Using VASP 6.6.1 with PBEsol, we search for the strain along [0001] under uniaxial stress at which the mean nearest-neighbour distance of CrWMo2N4 (P3m1) comes to 2.0825 Å within 0.0009 Å. We can run calculations at -4.5, -3, -1.5 and 0 %, and at no other settings.

A first calculation at 0 % yields 2.1014 Å. It is well established that stretching a crystal usually moves its atoms apart. With the current value too high, the sensible next choice is -3 %, and it yields 2.0882 Å.

A straight line through the last two runs reaches the target at about -4.3 %. The nearest available setting is -4.5 %, which gives 2.0825 Å. This meets the tolerance, and the search ends here, having taken three runs in total.